Calculations with PBE in VASP 6.6.1 were used to determine the pressure at which ScGaO3 (R32) attains a density of 5.09 g/cm³, within 0.02 g/cm³. Within this study, runs can be made at 0, 4, 8 and 16 GPa and at no other setting.

We started at 0 GPa, which gives 4.88 g/cm³. At this stage the result was too low. It is known that pressure raises the density, so 4 GPa was chosen next, giving 4.99 g/cm³.

At 8 GPa, the setting closest to the linear estimate of 7.6 GPa, the result is 5.09 g/cm³. After three runs, the setting 8 GPa gives 5.09 g/cm³, which meets the target of 5.09 g/cm³.